# Tuning the mean nearest-neighbour distance of ZrSn2Pb3O9 (Pmm2) by biaxial strain in the (001) plane

To find the biaxial strain in the (001) plane at which the mean nearest-neighbour distance of ZrSn2Pb3O9 (Pmm2) comes to 2.1370 Å within 0.0006 Å, we ran PET-OMAD-S calculations in UPET 0.3.1. Runs were only possible at -0.5, 0, +0.5 and +1 %.

At 0 %, the first calculation gave 2.1321 Å.

Because stretching a crystal usually moves its atoms apart and the last result was too low, the next setting followed directly: +1 %. Its run gave 2.1387 Å.

With the target between the runs at 0 % and +1 %, we chose +0.5 % from the range between them. The result was 2.1355 Å.

We found no setting that hit 2.1370 Å within the tolerance. The neighbouring settings +0.5 % and +1 % fell on either side of it, and the closer result came from +0.5 %, at 2.1355 Å. A straight line through both results crossed the target near +0.73 %.